# Finding a crystal with a set minimum direct gap among crystals of space group P6_3mc

This part of the report searches 8 crystals of space group P6_3mc for one with a minimum direct gap of 0.95 eV, within 0.20 eV, and the minimum direct gap of each candidate is calculated in turn with rSCAN in VASP. All calculations were done on structures that had previously been relaxed with PBEsol. Each candidate is listed below together with its mean atomic mass, which was known in advance.

```
candidate  mean atomic mass (u)
Mg2Ni3O8                   27.1
GaInN2                     53.1
Mg2Pd3O8                   38.1
Al2GaN3                    27.6
Mg2Pt3O8                   58.6
SiGeO4                     27.5
SnSiO4                     35.1
SiCO4                      17.3
```

The choice of candidates was guided by earlier results for crystals of space group P6_3mc, which show that those with a higher mean atomic mass mostly have a smaller minimum direct gap.

Starting with SiCO4, the minimum direct gap comes out as 6.25 eV.

Because the last result is too high, GaInN2 was taken next, as its mean atomic mass of 53.1 u is higher, and the calculation gives 0.62 eV.

This is too low, so the next candidate should have a lower mean atomic mass: Mg2Pd3O8, with a mean atomic mass of 38.1 u, which gives 1.09 eV.

This is close enough to the target of 0.95 eV, so this crystal is the one that was sought, found after three runs.